### Locating the pressure at which Ga3InSe3S (P3m1) attains a target change in volume per atom

The question addressed is which pressure brings the change in volume per atom of Ga3InSe3S (P3m1) to −10.13 %, within 0.40 %. Answers are obtained from r2SCAN+D3(BJ) calculations carried out in VASP 6.6.1. Calculations are available only at the following settings: 1.5, 3, 4.5 and 6 GPa.

The first run, at 1.5 GPa, gives −4.49 %. The first run used the extreme setting, and the value it gave is too high. Only settings on one side of the range remain, so 3 GPa is tried next. It gives −7.53 %. The last two results, joined by a straight line, point to about 4.3 GPa. Calculation at the nearest available setting, 4.5 GPa, returns −10.01 %. This value satisfies the tolerance, and the search therefore ends.